This section determines the thickness of a film with (001) faces for which the ionisation energy of KNaTe (Pnma) is 2.892 eV within 0.020 eV. All runs use BLYP in SIESTA. Runs are available at 4.7, 9.4, 14.1 and 18.8 Å and at no intermediate or further settings.

Starting at 14.1 Å, the calculated value is 2.953 eV. The value is above the target, and the direction of change is not yet known, so a second run is done at 9.4 Å, giving 2.881 eV. This meets the target within the tolerance. The search stops here, with two runs made in total.